**Exercise: screening crystals of space group Imm2 for a chosen band gap**

Among 12 crystals of space group Imm2, which one has a band gap of 2.080 eV, within 0.080 eV? I find out with HSEsol calculations in VASP, one crystal at a time. I took crystal structures that had already been relaxed with PBEsol. I list the known mean atomic mass for each candidate here.

```
candidate     mean atomic mass (u)
Pb5Te2Se2S                   148.1
Al6InAs2P5                    41.5
Si2Ge3Sn                      65.5
AlGa2SbAs2                    73.0
Sc3AlInN5                     34.7
Mg2Cd2SiSnO8                  39.2
Al3SbAs2                      58.8
Al3Ga2As3P2                   50.7
Rb2TiBr2Cl4                   57.8
Al6InSb5As2                   74.0
TiWAs2                        95.4
AlIn2SbAs2                    88.0
```

Earlier results for crystals of space group Imm2 show that those with a higher mean atomic mass mostly have a smaller band gap. I use this to choose the next candidate.

I begin the search with Al6InSb5As2 and obtain 1.385 eV. The result is below the target. I therefore choose Al3Ga2As3P2, with a lower mean atomic mass of 50.7 u, and get 2.010 eV. That fits 2.080 eV within the tolerance, and the search ends after two runs.